Matching the maximum zone-centre phonon frequency without LO shift to a target across crystals of three elements

Among 8 crystals of three elements, which reaches a maximum zone-centre phonon frequency without LO shift of 372.0 cm⁻¹ to within 20.0 cm⁻¹? MACE 0.3.16 calculations with MACE-MPA-0, one candidate at a time, will tell.

Earlier calculations give the following mean nearest-neighbour distances for the candidates.

\begin{tabular}{lrr}
\hline
candidate & structure & mean nearest-neighbour distance (Å) \\
\hline
MgHf2O5 & Cmcm & 2.0321 \\
LaLuS3 & Pnma & 2.6817 \\
MnAlNi2 & Heusler & 2.5103 \\
MnFe2Pd3 & Pmmm & 2.6870 \\
Ta2Al3C4 & P6\_3/mmc & 2.0433 \\
LiNbS3 & R-3c & 2.4372 \\
MnMoS3 & P2\_1/m & 2.3415 \\
NbSi4C5 & Imm2 & 1.9167 \\
\hline
\end{tabular}

Guide for the choice: in earlier results for crystals of three elements, the maximum zone-centre phonon frequency without LO shift was mostly lower where the mean nearest-neighbour distance was larger. The first candidate is NbSi4C5, with a maximum zone-centre phonon frequency without LO shift of 704.4 cm⁻¹. The value exceeds the target, so the next candidate has a larger mean nearest-neighbour distance. LiNbS3, at 2.4372 Å, gives 382.7 cm⁻¹. This is the crystal that was looked for. Total: two runs.